Here the question is which of 11 crystals that contain titanium gives a formation energy of -0.5181 eV/atom. A deviation of 0.1000 eV/atom is allowed. The formation energy is calculated candidate by candidate, using PBEsol in VASP.

The mean nearest-neighbour distance of every candidate is known from earlier calculations. Here they are.

```
candidate,structure,mean nearest-neighbour distance (Å)
La2Ti2O7,Cmc2_1,1.97
Mg2TiSiO6,Cm,1.78
Rb2TiBr2Cl4,Imm2,2.64
Ca4TiRuO8,Cmmm,2.01
TiAlAg6,Pmm2,2.79
Ti6CN5,P2/m,2.10
CaTiO2F2,R3m,2.07
TiSnO4,P2_1/c,1.98
TiAl4Co2,Cm,2.49
ZrTiNbN3,P3m1,2.17
ZrTiNi2,Heusler,2.66
```

Earlier results for crystals that contain titanium show a trend. Those with a larger mean nearest-neighbour distance mostly have a higher formation energy. This guides the choice.

Start with Mg2TiSiO6. The calculation gives -2.9127 eV/atom.

The result is below the target. A crystal with a larger mean nearest-neighbour distance is needed. Rb2TiBr2Cl4 has a mean nearest-neighbour distance of 2.64 Å, and it gives -1.7949 eV/atom.

That is too low. So the next crystal should have a larger mean nearest-neighbour distance. The choice is TiAlAg6, with a mean nearest-neighbour distance of 2.79 Å. It gives -0.0105 eV/atom.

A linear estimate points to a mean nearest-neighbour distance of roughly 2.75 Å. Of the remaining crystals, ZrTiNi2 is closest, with 2.66 Å. The calculation gives -0.3378 eV/atom.

The search ends here without a match. The results so far and the guiding rule place the wanted mean nearest-neighbour distance between 2.64 Å and 2.66 Å. No untried candidate falls in that range. The closest result came from ZrTiNi2, with -0.3378 eV/atom.